SrTi2PbS6 (P4/mmm): vary pressure until the lattice parameter c is 9.33 Å (tolerance 0.01 Å). Calculated with PBEsol using GPAW. Runs are available only at 0, 1, 2 and 3 GPa.

First run at 0 GPa gives 9.43 Å. 1 GPa was chosen next because pressure usually shortens the lattice parameters and the value so far is too high. It gives 9.39 Å.

Right direction, not far enough. Next at 3 GPa: 9.33 Å. This is within the tolerance around the target of 9.33 Å, so the search ends here after three runs.